I want to know at which pressure the change in volume per atom of Al3SbAsP (P3m1) reaches -7.56 %, within 0.30 %. I answer this with PET-MAD-S 1.6 calculations in UPET. The available runs cover 2, 4, 6 and 8 GPa and nothing in between.

The run at 8 GPa comes out at -9.68 %. My first run used a setting at one end of the available range, and the value came out too low. That left only the settings on one side. I ran 4 GPa next, and it gave -5.44 %.

Drawing a straight line through the last two results puts the target at about 6.0 GPa. At 6 GPa, the nearest setting I can use, the result is -7.69 %. This result meets the target within the tolerance, and three runs were enough.